### Finding the biaxial strain in the (100) plane that gives NaLiMg2F6 (Amm2) a chosen minimum direct gap

My aim was to find the biaxial strain in the (100) plane for which the minimum direct gap of NaLiMg2F6 (Amm2) comes to 9.311 eV with an accuracy of 0.030 eV. I did this with HSE06@PBE in GPAW. For the geometry of each crystal I used structures relaxed earlier with r2SCAN. I could only run the calculations at -2, -1, 0, +1 and +2 %.

At 0 %, where I began, the value came out as 9.434 eV. The value was above the target, but with only one run I did not know in which direction to change the setting. I therefore tried +2 % next and got 9.182 eV. The straight line through the two most recent points meets the target at about +1.0 %, so I chose +1 % as the nearest possible setting. This gave 9.312 eV. Since this lies within the tolerance, I took it as the final result and stopped.